This section searches 13 crystals of space group I-4m2 for one whose formation energy equals -2.332 eV/atom, allowing a deviation of 0.100 eV/atom. Each candidate is calculated separately in GPAW with PBEsol. The mean nearest-neighbour distance of each candidate is known from earlier calculations and is listed in the following table.

| candidate | mean nearest-neighbour distance (Å) |
|---|---|
| LaTaSi2O8 | 1.75 |
| Al3Sb2P | 2.54 |
| MgZn2O3 | 1.97 |
| CaMnCoP2 | 2.36 |
| GeSb2Te2Se2 | 2.87 |
| CuAg2Sn | 2.86 |
| RbInH4 | 1.96 |
| PbSb2Te4 | 3.03 |
| Lu2VAsO8 | 1.80 |
| Zn2CdSeS2 | 2.39 |
| LaTaGe2O8 | 1.86 |
| ZrHf2TaN4 | 2.23 |
| Zn2HgTe2Se | 2.59 |

In selecting candidates, use is made of the observation, based on earlier results for crystals of space group I-4m2, that a larger mean nearest-neighbour distance is mostly associated with a higher formation energy.

The calculation for GeSb2Te2Se2, taken first, gives -0.061 eV/atom.

To lower the result, a candidate with a smaller mean nearest-neighbour distance is selected, namely RbInH4 (1.96 Å). It yields -0.038 eV/atom.

This departs from the rule of thumb: the result for RbInH4 lies further from the target, so factors other than the mean nearest-neighbour distance must also play a part. Since the result exceeds the target, the next candidate is chosen with a smaller mean nearest-neighbour distance. This is LaTaSi2O8, with a mean nearest-neighbour distance of 1.75 Å, and its calculation yields -2.870 eV/atom.

The straight line defined by the last two results reaches the target at a mean nearest-neighbour distance of approximately 1.79 Å. The next calculation is therefore made for Lu2VAsO8, whose mean nearest-neighbour distance of 1.80 Å is closest, and gives -2.676 eV/atom.

Since the result falls short of the target, the next candidate is chosen with a larger mean nearest-neighbour distance. This is LaTaGe2O8, with a mean nearest-neighbour distance of 1.86 Å, and its calculation yields -2.325 eV/atom.

The result matches the target of -2.332 eV/atom within the tolerance, so this crystal is identified as the one sought.